Which of 15 crystals that contain cadmium has a bulk modulus of 148.6 GPa, to within 5.0 GPa? We calculate the bulk modulus one candidate at a time with MACE-MPA-0 in MACE 0.3.16. Here are the formation energies of the candidates, from calculations done before.

```
candidate           formation energy (eV/atom)
MgZnCd2O4 (P-4m2)                        −1.63
ZnBe10CdO12 (P1)                         −2.50
ScAl2InCd2O8 (Pm)                        −2.37
MgCdSn2O4 (Pm)                           −1.58
CdSiH2O4 (Pm)                            −1.70
CaZn5CdCo5 (P3m1)                         0.04
BeCdO2 (Pmn2_1)                          −1.86
Mg2ZnCdAgAu (P3m1)                       −0.22
CdSnTeSe (R3m)                           −0.39
ZnCd2HgTe4 (Pm)                          −0.41
TiCdTeO2 (P4/mmm)                        −1.52
Cd3Hg2Te5 (R3m)                          −0.37
Cd2GeSnAsP3 (Pm)                         −0.05
Li6CdCl8 (Fm-3m)                         −1.76
Mg8ZnCdO10 (P2/m)                        −2.50
```

Earlier work on crystals that contain cadmium shows that their bulk moduli mostly fall as their formation energies grow, so the formation energy of a candidate is a fair guide to its bulk modulus.

1. Our first choice is MgZnCd2O4, with a result of 102.4 GPa.
2. Since the value is too low, we move to ZnBe10CdO12, which has a lower formation energy (−2.50 eV/atom). The result is 172.1 GPa.
3. A straight line through the last two results puts the target at a formation energy of about −2.21 eV/atom. Of the crystals left, ScAl2InCd2O8 comes nearest, at −2.37 eV/atom, and gives 146.0 GPa.

This crystal meets the target of 148.6 GPa, so the search stops after three runs.